At which pressure does ZnCdW2O8 (P2) attain a lattice parameter a of 4.792 Å, within 0.010 Å? The question was addressed by a series of PET-OMat-S calculations in UPET. Only the settings 0, 5, 10 and 20 GPa can be used for the runs.

The first run, at 5 GPa, gave 4.843 Å.

It is known that pressure usually shortens the lattice parameters. Because the current value is too high, 20 GPa was chosen next, and it yielded 4.704 Å.

Joining the last two results by a straight line puts the target at roughly 10.5 GPa. At 10 GPa, the nearest available setting, the result was 4.789 Å.

With this result inside the tolerance, the search was concluded after three runs.